We look for a crystal with a shear modulus of 24.20 GPa, allowing 4.00 GPa. There are 13 candidates, all crystals that contain lithium. The calculations use PBEsol in the unnamed code, one candidate at a time.

The table below gives the formation energy for each candidate. The values come from earlier calculations.

<table>
<tr><th>candidate</th><th>structure</th><th>formation energy (eV/atom)</th></tr>
<tr><td>NaLi3PbO4</td><td>P-1</td><td>-1.56</td></tr>
<tr><td>Cs2LiGaH5F</td><td>Cm</td><td>-0.69</td></tr>
<tr><td>NaLi3H4</td><td>Pm-3m</td><td>-0.33</td></tr>
<tr><td>LiCoIrSi</td><td>F-43m</td><td>-0.58</td></tr>
<tr><td>LiAl3Ag2Te6</td><td>P31m</td><td>-0.34</td></tr>
<tr><td>Sr3LiAsO6</td><td>R-3c</td><td>-2.44</td></tr>
<tr><td>CaLiBi</td><td>P4/nmm</td><td>-0.83</td></tr>
<tr><td>LiAlSi</td><td>P4/nmm</td><td>-0.15</td></tr>
<tr><td>Na2LiSc3N3Cl3</td><td>Cm</td><td>-1.63</td></tr>
<tr><td>Sr6Li2SbAsO12</td><td>R-3</td><td>-2.45</td></tr>
<tr><td>LiAl10CuO16</td><td>P2/m</td><td>-2.84</td></tr>
<tr><td>SrLiP</td><td>P-62m</td><td>-0.99</td></tr>
<tr><td>LiGaAu</td><td>half-Heusler</td><td>-0.33</td></tr>
</table>

For crystals that contain lithium, those with a higher formation energy mostly have a lower shear modulus. This guides the choice.

First candidate: Cs2LiGaH5F. Result: 10.71 GPa.

Below the target. The next candidate, SrLiP, has a lower formation energy of -0.99 eV/atom. It gives 31.72 GPa.

A linear estimate from the last two results gives a formation energy of about -0.88 eV/atom. The closest remaining candidate is CaLiBi (-0.83 eV/atom). Its result is 24.91 GPa.

This is the crystal we were looking for.